Finding the biaxial strain in the (10-10) plane that gives ErGa2 (P6/mmm) a chosen volume per atom

Our goal is a volume per atom of 19.16 Å³ for ErGa2 (P6/mmm), within 0.03 Å³, and the setting we can change is the biaxial strain in the (10-10) plane. We find it by running PBEsol calculations in VASP 6.6.1. To answer this, we work with a short list of settings: -1, -0.5, 0, +0.5 and +1 %. No other settings can be used for the runs.

We begin at -0.5 %. This first run gives 19.30 Å³.

Let us use what we know from physics. The current value is too high, and stretching a crystal usually gives it more volume. That points us toward -1 %, and the calculation gives 19.15 Å³.

We have reached 19.16 Å³ within the tolerance, and the search ends here.

Interpolation between the calculated points puts the exact value of 19.16 Å³ at about -0.967 %.